Setting the shear strain between [110] and [001] to match a wanted mean nearest-neighbour distance for GeO2 (rutile)

The question here is at which shear strain between [110] and [001] the mean nearest-neighbour distance of GeO2 (rutile) reaches 1.8815 Å, within 0.0006 Å. We answer it with PBEsol calculations in Quantum ESPRESSO 7.5. The set of settings that can be run is fixed to 0, +1.12, +2.25 and +3.38 %.

The first run, at 0 %, gives 1.8854 Å.

With the first run at the end of the range already too high, every remaining candidate lies on one side. The workflow picks +1.12 % and obtains 1.8814 Å. This is within the tolerance of the target, so the search stops here.